**Which biaxial strain in the (001) plane brings Na3AlP2 (Ibam) to the set mean nearest-neighbour distance**

The question is at which biaxial strain in the (001) plane the mean nearest-neighbour distance of Na3AlP2 (Ibam) comes to 2.578 Å, within 0.003 Å. It is settled by r2SCAN calculations run in VASP. We can run at -4.5, -3, -1.5 and 0 %, nothing in between.

Starting at −1.5 %: 2.610 Å. Next run: −3 %, chosen because the value is too high and stretching a crystal usually moves its atoms apart. It gives 2.595 Å. Following a straight line through the last two runs, about −4.7 % should hit the target. At −4.5 %, the nearest setting available, the result is 2.578 Å. This is within the tolerance, so the search ends.

Full run list, in order:

<table>
<tr><th>strain (%)</th><th>mean nearest-neighbour distance (Å)</th></tr>
<tr><td>−1.5</td><td>2.610</td></tr>
<tr><td>−3</td><td>2.595</td></tr>
<tr><td>−4.5</td><td>2.578</td></tr>
</table>